For ReWSe4 (single layer), the task is to find the biaxial strain in its plane at which the work function comes to 4.697 eV, give or take 0.010 eV. The runs were done with PBEsol in GPAW. For the crystal structures, a relaxation with another method, r2SCAN, was done first. One thing to be aware of is that the setting cannot be varied freely. Runs are possible at 0, +1.2, +2.4 and +3.6 % and at no other values.

The first run, at +3.6 %, gives 4.853 eV.

Starting at an extreme setting has a useful consequence here: the value was too high, so every remaining candidate lies on the same side. The next run used +2.4 % and returned 4.798 eV.

If the value changed linearly, the target would be reached near +0.2 %. So the next run is at 0 %, the nearest setting available, giving 4.666 eV.

Between 0 % and +2.4 % lies the target, and +1.2 % lies between them as well. At +1.2 % the value is 4.730 eV.

Neither 0 % nor +1.2 % gives a value within the tolerance, although the target of 4.697 eV lies between their results and they are adjacent settings. The closest is 0 %, with 4.666 eV. A linear estimate places the target at about +0.6 %.